Task: find which of 12 crystals that contain molybdenum has a formation energy of −0.63 eV/atom, within 0.06 eV/atom. The formation energy is calculated for one candidate at a time with PBE in SIESTA 5.4.2.

Candidates and their known mean atomic mass:

| candidate | structure | mean atomic mass (u) |
|---|---|---|
| W2Mo5 | C2/m | 121.1 |
| MoSO | Cmmm | 48.0 |
| IrMo | P-3m1 | 144.1 |
| ZrMoO5 | Pmn2_1 | 38.2 |
| CoNiMo2P2 | P-62m | 61.9 |
| Hg7Mo | Fm-3m | 187.5 |
| MnMo | CsCl type | 75.4 |
| CrMo2N3 | R32 | 47.7 |
| IrMoO4 | Cmmm | 58.7 |
| TaNbMnMo3 | R3m | 102.8 |
| TaMoN2 | P-3m1 | 76.2 |
| WMoSiC | P3m1 | 80.0 |

Among crystals that contain molybdenum, earlier results show that a higher mean atomic mass mostly goes with a higher formation energy. This guides the choice of candidates.

The first candidate is IrMo, with a formation energy of 0.10 eV/atom.

Next, with a lower mean atomic mass: TaNbMnMo3 (102.8 u), giving 0.04 eV/atom.

This is too high, so the next candidate has a lower mean atomic mass: CoNiMo2P2, with 61.9 u. It gives −0.60 eV/atom.

The search stops here, since this crystal matches −0.63 eV/atom.